The target is a pressure of −6.5 GPa for HfN (rock salt), within 0.4 GPa. I varied the uniaxial strain along z and calculated each setting with PBEsol in the unnamed code. Any run would have to use one of -3, -2.5, -2, -1.5, -1, -0.5, +0.5, +1.5, +2, +2.5 and +3 %.

At +2 %, the first result is −5.1 GPa. Right now the value is too high. Since stretching a crystal lowers the pressure in it, I moved to +2.5 %. The value there is −6.3 GPa. That is close enough to the target of −6.5 GPa, and I stopped there.